Among 13 crystals of three elements, I wanted to find one with a minimum direct gap of 3.3 eV, allowing 0.1 eV. Rather than calculating all of them, I computed the minimum direct gap with LAK in VASP 6.6.1 for one candidate after another. I did not relax the structures with the method used for the properties but beforehand, with r2SCAN.

The table below gives the mean atomic mass of every candidate, which was known before the search began.

```
candidate          mean atomic mass (u)
SiCO4 (P-6m2)                      17.3
HfTiO4 (P2_12_12)                  48.4
WSnO5 (Pmn2_1)                     54.6
LaCuO2 (R-3m)                      58.6
TiSnO4 (I-4m2)                     38.4
MgZn2O3 (Imm2)                     33.8
In2AsP (Cm)                        83.9
Y2Ge2O7 (Fd-3m)                    39.6
HgZnTe2 (R3m)                     130.3
Na5AgTe3 (P-62m)                   67.3
Zn3CdO4 (Cm)                       46.6
Cd4HgTe5 (I-4)                    128.8
Al2HgTe4 (I-4)                    109.3
```

My choice is guided by earlier results for crystals of three elements, in which those with a higher mean atomic mass mostly show a smaller minimum direct gap.

I began with Y2Ge2O7, for which the minimum direct gap comes out as 4.6 eV. Too high. The next choice is therefore Na5AgTe3, with a higher mean atomic mass of 67.3 u. Its result is 1.3 eV. From the last two results, a linear estimate gives a mean atomic mass of about 50.5 u for the target. The candidate left with the closest mean atomic mass is HfTiO4 (48.4 u), and it gives 3.3 eV. This is the crystal I was looking for, so the search ends here, after three runs.